Calculations with PBEsol in GPAW determine the share of In replaced by Al at which the density of SrLiIn3P4 (P-43m) comes to 3.5 g/cm³, within 0.1 g/cm³. Settings other than 0, 33.3, 66.7 and 100 % are not available.

A first run at 100 % yields 2.5 g/cm³. The first run used an extreme setting and gave a value that is too low, which leaves settings on one side only. The next is 33.3 %, giving 3.6 g/cm³. The target 3.5 g/cm³ is met within the tolerance, which ends the search after two runs. Interpolated between runs, 3.5 g/cm³ corresponds to about 39.4 %.